The goal was to identify which of 11 crystals that contain oxygen has an effective hole mass of 1.4 mₑ to within 0.1 mₑ. For this purpose, the effective hole mass was calculated with TPSS in Quantum ESPRESSO, one candidate after another. The geometries underlying these results were relaxed with r2SCAN in a preceding step. The following table gives, for each candidate, the band gap known from earlier calculations.

| candidate | band gap (eV) |
|---|---|
| MgO (rock salt) | 5.1 |
| MgO (wurtzite) | 3.7 |
| Ba3AlPO7 (P6_3mc) | 3.8 |
| BaO (rock salt) | 2.1 |
| HfSiO4 (I4_1/amd) | 5.7 |
| HfSiO4 (P-3m1) | 4.4 |
| HfTi3O8 (Pmmm) | 2.1 |
| Ba2CaB2O6 (R-3m) | 4.6 |
| ZnO (wurtzite) | 0.9 |
| La2MgTiO6 (P4/mmm) | 2.1 |
| SrCaC2O6 (Pmc2_1) | 5.2 |

For crystals that contain oxygen, a larger band gap has mostly been found alongside a larger effective hole mass in earlier results, which informed the order in which candidates were examined.

For the first candidate, La2MgTiO6, we obtain an effective hole mass of 1.0 mₑ. The value falls short of the target, and we therefore selected MgO (wurtzite), whose band gap of 3.7 eV is larger. Its calculation gives 1.0 mₑ. As the value lies below the target, the search continued with HfSiO4 (P-3m1), which has a larger band gap of 4.4 eV and gives 1.4 mₑ. For HfSiO4 (P-3m1), we obtain 1.4 mₑ, which meets the target, so no further candidates were calculated beyond the three runs already made.